The aim here is to find the thickness of a film with (100) faces at which Nb8Au (I4/mmm) has a mean nearest-neighbour distance of 2.70 Å to within 0.01 Å. We address this with PET-MAD-S 1.6 in UPET 0.3.1. Runs are available at 4.8, 9.7, 14.5 and 19.3 Å and at no other settings.

A first run at 14.5 Å returns 2.77 Å. This is too high. We needed a second point to see which direction helps and chose 19.3 Å, which gives 2.78 Å.

This was a step in the wrong direction. Going to the other side instead, at 9.7 Å, gives 2.73 Å. We are closer now but not there yet, so we went on to 4.8 Å and found 2.71 Å. That result lies within the tolerance, and no further runs were needed. The search took four runs in total.